# The biaxial strain in the (001) plane that brings BaSr2Ti3O9 (P4/mmm) to the wanted volume per atom

You want to know what biaxial strain in the (001) plane brings the volume per atom of BaSr2Ti3O9 (P4/mmm) to 12.661 Å³, give or take 0.030 Å³. I find out with PET-OMat-S in UPET. The available runs cover -1.6, -0.8, 0, +0.8 and +1.6 %, with nothing in between.

The first run, at 0 %, gives 12.546 Å³. At this point the result is too low, and stretching a crystal usually gives it more volume. That points to +1.6 %, and the run there gives 12.818 Å³.

Going by a straight line through the last two points, the target lies at about +0.68 %. So I take +0.8 %, the nearest setting, which gives 12.681 Å³. This meets the target 12.661 Å³ within the tolerance, so no further runs are needed.